We want to find, among 10 crystals of space group P2 that contain oxygen, one with a density of 7.68 g/cm³, give or take 0.10 g/cm³. I calculate the density with r2SCAN in VASP for one candidate after the other. We already know the mean atomic mass of all the candidates. They are listed here:

| candidate | mean atomic mass (u) |
|---|---|
| TaNbIn2O8 | 52.6 |
| HfSiGeO6 | 41.7 |
| YScNb2O8 | 37.3 |
| LaScTaNbO8 | 48.8 |
| NbSiGeO6 | 32.2 |
| HfSi2SnO8 | 40.1 |
| TaVAl2O8 | 34.5 |
| LuYTaNbO8 | 55.5 |
| MgZnMo2O8 | 34.1 |
| LaYNb2O8 | 45.1 |

For crystals of space group P2 that contain oxygen, earlier results suggest that the mean atomic mass and the density mostly rise together: a higher mean atomic mass tends to mean a higher density. I chose the candidates with this in mind. I started with TaVAl2O8, which gave 5.95 g/cm³. The result lies below the target. The next candidate was LaYNb2O8, with a higher mean atomic mass of 45.1 u, and it gave 5.77 g/cm³. The result for LaYNb2O8 did not follow the rule of thumb and moved away from the target. The mean atomic mass is clearly not the only thing that matters, so I kept going. Since the result is below the target, I moved to a higher mean atomic mass and took LuYTaNbO8 (55.5 u), which gave 7.63 g/cm³. Since that is close enough to 7.68 g/cm³, this crystal is the one the search was meant to find, and the search ends after three runs.